Search among crystals that contain silicon for a given mean nearest-neighbour distance

For 16 crystals that contain silicon, the aim is to find one with a mean nearest-neighbour distance of 2.4373 Å (tolerance 0.0300 Å). The mean nearest-neighbour distance was obtained one candidate at a time, using PET-OMAD-S in UPET.

The mean atomic mass is already known for every candidate and is listed below.

```
candidate          mean atomic mass (u)
Si5Sn2Pb (Cmm2)                    73.1
Si2Se3S (Fmm2)                     54.2
Ti3Ru4Si (Im-3m)                   72.0
Ta2NbSi2C5 (Imm2)                  57.1
Ta2Si3Ge (Amm2)                    86.5
Si3Ge (P-6m2)                      39.2
HfSi5N8 (I-4)                      30.8
TiWSi4 (F222)                      57.3
TiSi2C3 (I-4m2)                    23.3
TaNbSi (Fmmm)                     100.6
Si2GeSn (P3m1)                     61.9
WMoSi4 (Cmmm)                      65.4
Li6MoSiO8 (Pm)                     18.4
ZrTaSiC (R3m)                      78.1
VW4Si10 (I4/mmm)                   71.1
HfNb3Si4 (Pm)                      71.2
```

The choice was guided by a trend seen in earlier results for crystals that contain silicon: a higher mean atomic mass mostly comes with a larger mean nearest-neighbour distance.

A first calculation for Li6MoSiO8 yields 1.7762 Å.

As the result is below the target, WMoSi4 was chosen next for its higher mean atomic mass (65.4 u). This gives 2.5914 Å.

Taking the last two results as a straight line, the target corresponds to a mean atomic mass of roughly 56.5 u. Ta2NbSi2C5 (57.1 u) is the nearest remaining candidate, and 2.0811 Å is obtained for it.

A linear estimate from the last two results places the target near a mean atomic mass of 62.9 u. The closest remaining candidate is Si2GeSn, at 61.9 u, which gives 2.4514 Å.

This crystal is thus the one that was sought, found after four runs.